It was to be determined at which strain along [11-20] under uniaxial stress the transverse strain of ZnPtF6 (R-3) comes to 0.244 % within 0.020 %. Calculations were performed with VASP at the PBEsol level. No runs can be carried out except at -1, -0.5, +0.5 and +1 %.

The starting point was +0.5 %, for which −0.113 % was found.
A value that is too low has been obtained up to this point. Since a crystal that is stretched in one direction usually shrinks across it, the setting −0.5 % is selected next, and the result is 0.117 %.
Drawing a straight line through the last two points yields about −1.05 % for the target. The next run was therefore performed at −1 %, giving 0.237 %.
This lies within the tolerance, and the search is ended.